Calculations with PET-OMat-S in UPET 0.3.1, carried out for one candidate at a time, are used to find which of 8 crystals that contain iron has a density of 12.9 g/cm³ within 0.1 g/cm³. For each candidate, the mean atomic mass is available in advance:

```
candidate      structure  mean atomic mass (u)
Mn3FeNi7Pt5           P2                   100
V3MnFe4Co4Si4      P-43m                    49
Fe3NiSb7As            Pm                    96
MnFe2NiB2           Fmm2                    41
MnFe5               P2/m                    56
FePO4               Pnma                    25
FeCo2PtB4             Pm                    52
Ga2FeMoGe2         P-4m2                    73
```

Earlier results for crystals that contain iron show that those with a higher mean atomic mass mostly have a higher density. This trend guides the choice of candidates. Calculated first, MnFe5 has a density of 8.2 g/cm³. This is too low, so a crystal with a higher mean atomic mass is taken next: Mn3FeNi7Pt5, whose mean atomic mass is 100 u. It gives 12.9 g/cm³. This crystal is therefore the one sought, and the search ends.